The aim was to find, among 13 crystals that contain scandium, a crystal whose minimum direct gap equals 1.066 eV to within 0.200 eV. Each candidate was calculated in turn using G0W0@PBEsol in VASP. The geometries were taken from earlier relaxations performed with PBE.

The candidates and their known mean atomic masses are listed in the table below.

```json
[
  {"candidate": "Y2Sc3AlN6", "structure": "C2/m", "mean atomic mass (u)": 35},
  {"candidate": "YScAl2O6", "structure": "P-3m1", "mean atomic mass (u)": 28},
  {"candidate": "YScGa4N6", "structure": "Cm", "mean atomic mass (u)": 41},
  {"candidate": "ScAl2GaS6", "structure": "R3", "mean atomic mass (u)": 36},
  {"candidate": "YScInN3", "structure": "I4mm", "mean atomic mass (u)": 48},
  {"candidate": "Sc3AlO6", "structure": "R3", "mean atomic mass (u)": 26},
  {"candidate": "ScTaPd2Sn2", "structure": "R3m", "mean atomic mass (u)": 113},
  {"candidate": "YSc2InN4", "structure": "P4mm", "mean atomic mass (u)": 44},
  {"candidate": "YSc2AlN4", "structure": "Cm", "mean atomic mass (u)": 33},
  {"candidate": "LaScAl2O6", "structure": "P3m1", "mean atomic mass (u)": 33},
  {"candidate": "ScCuS2", "structure": "P3m1", "mean atomic mass (u)": 43},
  {"candidate": "ScTaPd2Pb2", "structure": "R3m", "mean atomic mass (u)": 142},
  {"candidate": "ScAlN2", "structure": "C2/m", "mean atomic mass (u)": 25}
]
```

Among crystals that contain scandium, earlier results show that a higher mean atomic mass generally goes with a smaller minimum direct gap. This trend guided the choice of candidates.

The first candidate, LaScAl2O6, gave a minimum direct gap of 4.433 eV. With the result above the target, the search moved to ScTaPd2Sn2, whose mean atomic mass is higher at 113 u, and obtained 1.403 eV. The result lies above the target. The next candidate, ScTaPd2Pb2, has a higher mean atomic mass (142 u) and gave 0.986 eV. As the value lies within the tolerance, this is the crystal sought, found after three runs.